The mean nearest-neighbour distance of Al2NiRu (P4/mmm) is calculated at several values of biaxial strain in the (001) plane with PET-OMat-S in UPET 0.3.1, until it reaches 2.5479 Å to within 0.0020 Å. Results can only be obtained for -3, -2, -1 and 0 %.

The initial calculation, at 0 %, returns 2.5562 Å. At this stage the result is too high. It is known that stretching a crystal usually moves its atoms apart, so the search moved to -1 %, which gave 2.5466 Å. That is close enough to the target of 2.5479 Å, and the search stops after two runs. An interpolation between the runs puts the point of exactly 2.5479 Å at roughly -0.86 %.